**Selection of a crystal from films with (001) faces that contain sulfur for a set work function**

The aim was to find which of 9 films with (001) faces that contain sulfur had a work function of 4.89 eV, within 0.10 eV. The work function was calculated with PBEsol in VASP for one candidate at a time.

Values of the mean nearest-neighbour distance for each candidate were available from earlier calculations and are listed in the following table.

| candidate | crystal structure | film | mean nearest-neighbour distance (Å) |
|---|---|---|---|
| ScIn2S3(001) | – | 8 Å, In at the surface | 2.61 |
| Ba2EuS3(001) | – | 9 Å, Ba at the surface | 2.84 |
| MnS(001) | – | 12 Å, Mn at the surface | 2.44 |
| ReTeS(001) | F-43m | 15.0 Å | 2.47 |
| Pb3SeS2(001) | Immm | 19.0 Å | 2.86 |
| LaYS2(001) | – | 11 Å, La at the surface | 2.74 |
| ScS(001) | – | 8 Å, Sc at the surface | 2.49 |
| RuSbS(001) | P2_1/c | 5.7 Å | 2.38 |
| PdSeS(001) | P2_1/c | 5.7 Å | 2.26 |

In earlier results for films with (001) faces that contain sulfur, crystals whose mean nearest-neighbour distance was larger mostly had a smaller work function. Candidates were chosen with this in mind. The first calculation, for ReTeS(001), yielded 4.76 eV. The value lay below the target, so the search moved to a smaller mean nearest-neighbour distance. For MnS(001), with 2.44 Å, the calculation gave 4.04 eV. For MnS(001), the result moved in the wrong direction, so the mean nearest-neighbour distance alone did not determine the outcome. To raise the result, a candidate with a smaller mean nearest-neighbour distance was selected, namely PdSeS(001) (2.26 Å). It gave 4.86 eV. This result identified the crystal that had been sought, after three runs.